We ask which of 9 crystals of space group P-43m has a formation energy of −1.35 eV/atom, within 0.05 eV/atom, and calculate the formation energy one candidate at a time with rVV10 in VASP 6.6.1.

Previous calculations supply the volume per atom for each candidate, listed here.

```
candidate  volume per atom (Å³)
GaAl3N4                    11.0
In4As3N                    26.1
ScAl3N4                    11.7
TiAl3N4                    11.3
Mg3Sb2As4                  29.3
YAl3N4                     12.5
Mg3Sb2P4                   26.4
In4Sb3N                    30.8
In4P3N                     23.8
```

Earlier results for crystals of space group P-43m show that those with a larger volume per atom mostly have a higher formation energy. This guides the choice of candidates.

Mg3Sb2As4 comes first and gives −0.11 eV/atom.

Too high. The next candidate, ScAl3N4, has a smaller volume per atom (11.7 Å³) and yields −1.49 eV/atom.

A linear estimate from the last two results suggests a volume per atom of about 13.5 Å³. Among those left, YAl3N4 is closest with 12.5 Å³. Its result is −1.34 eV/atom.

This crystal meets −1.35 eV/atom, and the search concludes.